Problem: find the biaxial strain in the (001) plane for which the effective hole mass of ZnAl2P2I2 (C2) is 0.731 mₑ, within 0.004 mₑ. Method: calculations with PBE, carried out in VASP 6.6.1. Only the settings -2, -1, 0, +1 and +2 % are available for the runs, so the answer has to be one of these.

At -2 %, the first calculation gives 0.704 mₑ. Next comes 0 %, which gives 0.739 mₑ. It is chosen because the first run, made at the extreme setting, gave a value that was too low, so only settings on the opposite side are left to try. The results at -2 % and 0 % enclose the target. A run at -1 %, in between, gives 0.730 mₑ. This is within the tolerance of the target, so the search ends here. The exact value of 0.731 mₑ would lie at about -0.89 %, by interpolation between the runs.